**Finding the pressure that gives Sr2HfSnO6 (P4/mmm) a chosen band gap**

The task: find the pressure at which Sr2HfSnO6 (P4/mmm) has a band gap of 4.26 eV, to within 0.02 eV. We compute with HSE06@PBE in GPAW. Before these calculations, PBE relaxes the crystal structures. Runs are possible at 0, 1.5, 3 and 4.5 GPa, and at no other setting.

We begin with 1.5 GPa. The result is 4.14 eV.

This falls short of the target, and one point cannot tell the direction. A second run at 3 GPa gives 4.26 eV. The result meets the target 4.26 eV within the tolerance, and we stop here after two runs.